We look for the biaxial strain in the (001) plane that brings the strain normal to the plane of Si3Sn9O16 (C222) to −0.52 %, with a tolerance of 0.10 %, using PBEsol calculations in the unnamed plane-wave code. Calculations are possible at -3, -1.5, +1.5 and +3 %, but not at any setting in between.

A first run at −1.5 % yields 0.66 %. Our value is too high. It is known that a crystal that is stretched in a plane usually gets thinner across it, so the search continues with +1.5 %. This gives −0.53 %. With −0.53 % at +1.5 %, the target is met, after two runs in all.